We go through 12 crystals of space group Amm2 one at a time, computing the minimum optical phonon frequency with PBEsol in the unnamed plane-wave code, until one lands within 4.00 cm⁻¹ of 90.96 cm⁻¹. Earlier calculations give the bulk modulus for each candidate, listed in the table below.

| candidate | bulk modulus (GPa) |
|---|---|
| Ta5Mo3N8 | 365.60 |
| ZrHf3CN3 | 270.88 |
| CaMg5GeSnO2 | 71.92 |
| Ti3Nb3Si4 | 179.19 |
| TaW2CN2 | 386.41 |
| Al3NiCuRh | 151.38 |
| Si5Pb3 | 52.48 |
| Ti3Ta3Si4 | 189.31 |
| MgZnCd2Te4 | 41.50 |
| Nb3CN2 | 291.31 |
| Ba2ZrGeO6 | 124.81 |
| Cu2AgSn | 115.50 |

Within crystals of space group Amm2, earlier results show that a higher bulk modulus mostly means a higher minimum optical phonon frequency. The search relies on this rule for these crystals only. The calculation for Al3NiCuRh, our first pick, gives 111.28 cm⁻¹. Above target, so a lower bulk modulus is next: Cu2AgSn (115.50 GPa) gives 50.17 cm⁻¹. From the last two results, a straight line places the target at a bulk modulus of about 139.45 GPa. Ba2ZrGeO6, with 124.81 GPa, lies closest and yields 92.82 cm⁻¹. The result meets the target of 90.96 cm⁻¹, so this crystal is the answer.